## Finding the thickness of a film with (001) faces at which NaF (rock salt) reaches a set minimum direct gap

The task is to find the thickness of a film with (001) faces at which NaF (rock salt) has a minimum direct gap of 5.788 eV, to within 0.004 eV. I use PBEsol in GPAW 26.7.0 for the runs. Runs are possible at 6.9, 9.3, 11.6 and 13.9 Å, and at no settings outside this list.

Starting at 6.9 Å, I get 5.708 eV.
Run one was made at the extreme setting and fell short of the target. With the remaining settings all on one side, 9.3 Å came next. Its result was 5.762 eV.
The last step went the right way but not far enough, so I run further on at 11.6 Å. It gives 5.786 eV.
This result is close enough to the target of 5.788 eV, and I end the search after three runs.